**Crystals that contain carbon: selection by mean nearest-neighbour distance**

The mean nearest-neighbour distance of 14 crystals that contain carbon is calculated one by one with GFN1-xTB (tblite) until one reaches 2.12 Å within 0.02 Å.

Known mean atomic mass for all candidates:

```
candidate  structure  mean atomic mass (u)
Si2C3           R-3m                    18
SiC3           P-4m2                    16
Ti2CN             Cm                    30
Ti4CN3          Pmmm                    31
Si5SnC6         P31m                    28
Si5GeC4           Cm                    26
Ge6SnC          P3m1                    71
Ti4WC5          R-3m                    44
Si4PbC5          R3m                    38
SiGe4SnC6         Cm                    42
SiC5           P-3m1                    15
Si5SnC6           R3                    28
Si2C           P-3m1                    23
Ti7SiC8         P3m1                    29
```

Among crystals that contain carbon, those with a higher mean atomic mass have mostly had a larger mean nearest-neighbour distance in earlier results, so the search uses mean atomic mass as a guide. SiGe4SnC6 first. Result 1.96 Å. Below target, so higher mean atomic mass next: Ti4WC5, mean atomic mass 44 u, gives 2.11 Å. This crystal fits. No further candidates checked.